Finding the biaxial strain in the (111) plane that gives TaMo (CsCl type) a chosen volume per atom

Target: a volume per atom of 17.023 Å³ for TaMo (CsCl type), within 0.010 Å³. The setting to vary is the biaxial strain in the (111) plane. All runs use EAM in LAMMPS. Only 0, +0.5, +1 and +1.5 % can be used. Other settings are not available for runs.

The first run is at 0 %. It gives 16.724 Å³. So far the result is too low. Since stretching a crystal usually gives it more volume, the search moves to +1 %. That run gives 16.918 Å³.

The last two runs suggest, on a straight line, a setting of about +1.54 %. The nearest available one is +1.5 %. At +1.5 %, the value is 17.018 Å³. That is close enough to 17.023 Å³. No further runs are needed.